This page tracks a search: what pressure brings the lattice parameter a of C (diamond) to 3.559 Å, to within 0.001 Å? The calculations use optB86b-vdW in VASP. The workflow accepts only 0, 2, 4, 6 and 8 GPa as settings, so the answer has to come from this list.

Starting at 0 GPa, we obtain 3.570 Å.
The current value is too high. Physics tells us that pressure usually shortens the lattice parameters. On that basis we pick 2 GPa next and get 3.564 Å.
The linear estimate from the last two runs points to about 3.7 GPa, so we run the nearest setting, 4 GPa, and get 3.559 Å.
This lies within the tolerance, so the search stops here after three runs.